Search among crystals that contain tungsten by density of states near the Fermi level

Among 9 crystals that contain tungsten, a crystal with a density of states near the Fermi level of 0.489 states/eV per atom within 0.006 states/eV per atom is sought. The density of states near the Fermi level is calculated for one candidate at a time, with PBE in VASP 6.6.1. All structures had previously been relaxed using PBE+D3(BJ).

For every candidate, the mean atomic mass is available in advance, as listed here.

| candidate | structure | mean atomic mass (u) |
|---|---|---|
| NbWO4 | Cm | 57 |
| VWSeS3 | P3m1 | 68 |
| ReWSe2S2 | P3m1 | 99 |
| NbWS4 | P-6m2 | 67 |
| WTeC | Cmc2_1 | 108 |
| ReWSe4 | P-6m2 | 114 |
| NbW2S6 | Cm | 73 |
| TaWSe2S2 | Pm | 98 |
| TaWSe2S2 | P-6m2 | 98 |

Earlier results for crystals that contain tungsten show that those with a higher mean atomic mass mostly have a higher density of states near the Fermi level. For crystals that contain tungsten, this is used to guide the choice.

1. For NbWO4, the first candidate, a density of states near the Fermi level of 0.334 states/eV per atom is obtained.
2. A higher mean atomic mass is sought because the last value is too low. The candidate TaWSe2S2 (P-6m2) (98 u) is taken and gives 0.439 states/eV per atom.
3. As the last value lies below the target, WTeC, with a higher mean atomic mass of 108 u, follows. It yields 0.488 states/eV per atom.

This is the crystal that was looked for. The search is concluded after three runs.